Searching among crystals that contain zirconium for a target density of states near the Fermi level

To find a crystal with a density of states near the Fermi level of 0.50 states/eV per atom, within 0.02 states/eV per atom, among 13 crystals that contain zirconium, the candidates are calculated successively with r2SCAN in GPAW.

For each candidate, the volume per atom has been determined in earlier calculations. These values are collected below.

\begin{tabular}{lr}
\hline
candidate & volume per atom (Å³) \\
\hline
ZrTiTaAl5 (P4/mmm) & 16.7 \\
ZrCo2Si2 (I4/mmm) & 13.4 \\
ZrTi2MoC4 (C2/m) & 10.8 \\
ZrW2C3 (Immm) & 11.1 \\
ZrAlPd2 (Heusler) & 16.6 \\
ZrTi2C3 (P-3m1) & 11.1 \\
ZrHfTaSi (Pm) & 19.3 \\
ZrHf2CN2 (P-3m1) & 12.1 \\
ZrInCu2 (Heusler) & 16.3 \\
ZrAg (P4/nmm) & 20.0 \\
K2ZrWO6 (P4/mmm) & 13.2 \\
ZrTi2TaSi4 (Pmmm) & 15.7 \\
ZrTiTa2Si4 (Pm) & 15.6 \\
\hline
\end{tabular}

Among crystals that contain zirconium, a larger volume per atom has in earlier results mostly gone together with a higher density of states near the Fermi level. The search draws on this tendency. ZrHf2CN2 is calculated first and gives 0.26 states/eV per atom. The result lies below the target. A candidate with a larger volume per atom is therefore selected, namely ZrTiTa2Si4, at 15.6 Å³, and its calculation yields 0.45 states/eV per atom. Drawing a straight line through the two most recent results, the target corresponds to a volume per atom of approximately 16.5 Å³. The closest remaining candidate is ZrAlPd2, at 16.6 Å³, which gives 0.64 states/eV per atom. On a linear estimate, the target should be met at a volume per atom near 15.9 Å³. ZrTi2TaSi4, with a volume per atom of 15.7 Å³, is the nearest of the remaining crystals and gives 0.51 states/eV per atom. This identifies the crystal sought, and the search concludes after four runs.